This page tracks a search through 10 crystals that contain platinum for an effective electron mass of 0.90 mₑ within 0.03 mₑ, with each candidate calculated separately in VASP 6.6.1 at the r2SCAN level. We start from the minimum direct gap of each candidate, which earlier calculations provide, as shown in the following table.

| candidate | structure | minimum direct gap (eV) |
|---|---|---|
| Ti4NiPt3Ge4 | R3m | 1.34 |
| LaPtSb | half-Heusler | 0.31 |
| CsPt2Se3 | R-3m | 1.24 |
| Cs2PtCl6 | Fm-3m | 2.27 |
| K2PtI6 | Fm-3m | 0.56 |
| K2PtC2 | P-3m1 | 1.08 |
| TaInPt | half-Heusler | 1.23 |
| Rb2PtCl6 | Fm-3m | 2.12 |
| PtSnS4 | P-4m2 | 1.83 |
| CsPt2Te3 | R-3m | 0.84 |

Among crystals that contain platinum, a larger minimum direct gap has mostly gone together with a larger effective electron mass in earlier results. We use this to choose the next candidate.

1. A first calculation for TaInPt gives an effective electron mass of 0.23 mₑ.
2. Below target. A candidate with a larger minimum direct gap is taken: PtSnS4, minimum direct gap = 1.83 eV, giving 0.59 mₑ.
3. Below target. The next choice is Rb2PtCl6, with a larger minimum direct gap of 2.12 eV. Its result is 0.74 mₑ.
4. Because the result is too low, we choose Cs2PtCl6 next, whose minimum direct gap of 2.27 eV is larger. Its value is 0.91 mₑ.

This crystal meets the tolerance, and the search closes after four runs.